Which of 16 crystals that contain tin has a minimum optical phonon frequency of 121 cm⁻¹, within 4 cm⁻¹? We calculate the minimum optical phonon frequency for one candidate at a time, with PET-OMat-S in UPET 0.3.1. The table below shows the bulk modulus for each candidate, taken from earlier calculations.

```
candidate           bulk modulus (GPa)
SiGeSnN4 (P2_1/m)               164.69
CaCdSn2 (P4/mmm)                 40.94
Na2WSnO6 (R-3)                  136.68
Si6Ge5Sn5 (Cm)                   53.82
BaLi2SnSe4 (I-42m)               30.07
Si3Sn (P-4m2)                    69.35
Si3Ge3Sn2 (Pm)                   57.69
Cu4SnN4 (P-43m)                 141.51
Ge2SnN4 (R3m)                   185.48
NiSnAs2 (R3m)                    65.75
Li2Sc2Sn (P4/mbm)                46.48
Si7SnC8 (P3m1)                  190.05
Ti6GaSn (P-6m2)                 113.76
Mn4Co2SiSn (P-4m2)              194.08
Co3NiSn4 (R3)                   116.18
Sn2PbC3 (P3m1)                  106.02
```

The choice follows a trend from earlier results for crystals that contain tin: a higher bulk modulus mostly comes with a higher minimum optical phonon frequency.

Mn4Co2SiSn goes first. It gives 133 cm⁻¹. The result lies above the target. The next candidate needs a lower bulk modulus. We take SiGeSnN4 (164.69 GPa) and get 91 cm⁻¹. A straight line through the two latest results points to a bulk modulus near 185.68 GPa. The remaining candidate closest to this is Ge2SnN4 (185.48 GPa). The calculation yields 123 cm⁻¹. So this crystal is the one we want. The search ends.